The pressure is varied until the density of Al2BAsN4 (Cm), calculated with PET-OMAD-S in UPET, lies within 0.009 g/cm³ of 4.375 g/cm³. The choice is limited to 0, 2, 4 and 6 GPa, since runs are possible only there.

Starting at 4 GPa, the value is 4.399 g/cm³. So far the result is too high, and pressure raises the density. The search therefore continues with 2 GPa, giving 4.353 g/cm³. No setting meets the target of 4.375 g/cm³. It lies between the results for 2 GPa and 4 GPa, and the closer of these is 2 GPa with 4.353 g/cm³. Linear interpolation places the target near 3.0 GPa.